### Finding the pressure that gives NaCl (rock salt) a chosen volume per atom

This search asks which pressure gives NaCl (rock salt) a volume per atom of 18.60 Å³, with a tolerance of 0.20 Å³. The answer comes from a series of calculations with PBEsol in VASP. Only 0, 2, 4, 6 and 8 GPa are available as settings for the runs, and any answer must be chosen from among them.

At 4 GPa, the starting point of the search, the result is 19.51 Å³. Because the current value is too high, we need to push it the other way. Here a basic physical fact helps: pressure lowers the volume per atom. Following it, we choose 8 GPa and obtain 18.06 Å³. From a linear estimate based on the latest two runs, the target should be reached at about 6.5 GPa. We choose 6 GPa as the nearest setting and obtain 18.72 Å³. That result is close enough to the target, 18.60 Å³, and the search ends after three runs.